This search looked for a crystal among 12 crystals that contain aluminium whose band gap came to 6.07 eV within 0.20 eV, calculating each candidate in turn with PBE0@PBE in GPAW. The crystal structures had been relaxed beforehand with PBEsol. For all candidates, the mean atomic mass had been known in advance:

| candidate | structure | mean atomic mass (u) |
|---|---|---|
| Al5InAs4P2 | Pmm2 | 50.95 |
| Al3SbAs2 | Cmc2_1 | 58.76 |
| AlNO4 | P3_221 | 17.50 |
| Al2Te3 | Cc | 87.35 |
| Al3GaB2N6 | P31m | 21.36 |
| AlGaIn4As4P2 | P1 | 76.47 |
| Al6As5P | Cm | 47.29 |
| AlIn3P4 | Pmm2 | 61.92 |
| Cs2NaAlCl6 | Fm-3m | 52.85 |
| Al5InSb4As2 | Cm | 73.88 |
| GaAlN2 | Pna2_1 | 31.18 |
| Sr2AlSbO6 | Fm-3m | 42.00 |

Among crystals that contain aluminium, a higher mean atomic mass had mostly gone with a smaller band gap in earlier results, and the candidates were chosen accordingly.

The first candidate, Al5InSb4As2, gave a band gap of 1.76 eV. The value lay below the target. GaAlN2, with a lower mean atomic mass of 31.18 u, was calculated next and gave 5.06 eV. A straight line through the last two results put the target at a mean atomic mass of about 18.11 u. Of the remaining candidates, AlNO4 (17.50 u) came nearest and gave 8.55 eV. A linear estimate through the last two results suggested a mean atomic mass near 27.22 u. The nearest remaining candidate, Al3GaB2N6 at 21.36 u, yielded 5.97 eV. This crystal met the tolerance, and the search stopped after four runs.